The task is to find, among 10 films that contain arsenic, a crystal whose electron affinity is 4.173 eV to within 0.020 eV. The electron affinity is computed with r2SCAN+D3(BJ)-ATM in the unnamed plane-wave code, one crystal after another. Before starting, it helps to collect what earlier calculations tell us about the mean nearest-neighbour distance of each candidate:

\begin{tabular}{lrrr}
\hline
candidate & crystal structure & film & mean nearest-neighbour distance (Å) \\
\hline
BaCd2As2(10-11) & P-3m1 & 13.9 Å & 2.7988 \\
In4AsP3(11-20) & P3m1 & 8.4 Å & 2.5290 \\
Sr2ZnAsP(110) & Cmc2\_1 & 8.2 Å & 2.5830 \\
AlGaIn4As6(010) & Cm & 18.9 Å & 2.5137 \\
Ga2BSbAs2(11-20) & P3m1 & 7.8 Å & 2.2643 \\
AlGa3As2P2(010) & Cm & 5.9 Å & 2.3623 \\
Ag3AsS4(100) & Pmn2\_1 & 7.7 Å & 2.2848 \\
AlGa2As3(100) & Imm2 & 8.0 Å & 2.4266 \\
La5As4P(010) & Immm & 9.1 Å & 3.0215 \\
AlInSbAs(11-20) & P3m1 & 19.7 Å & 2.5421 \\
\hline
\end{tabular}

Previous results for films that contain arsenic indicate that the electron affinity is mostly smaller when the mean nearest-neighbour distance is larger. That helps us choose among the candidates.

1. The first candidate is La5As4P(010), and its electron affinity comes out as 3.646 eV.
2. As the value falls short of the target, the next candidate is chosen with a smaller mean nearest-neighbour distance. This is BaCd2As2(10-11) (2.7988 Å), which yields 3.763 eV.
3. The result is below target, so Sr2ZnAsP(110), with a smaller mean nearest-neighbour distance of 2.5830 Å, is next. It gives 1.631 eV.
4. The result for Sr2ZnAsP(110) moved away from the target, against the rule of thumb. So the mean nearest-neighbour distance is not all that counts, and we continue the search. With the value too low, the next choice is Ga2BSbAs2(11-20), which has a smaller mean nearest-neighbour distance of 2.2643 Å and gives 4.173 eV.

So this is the crystal we were looking for.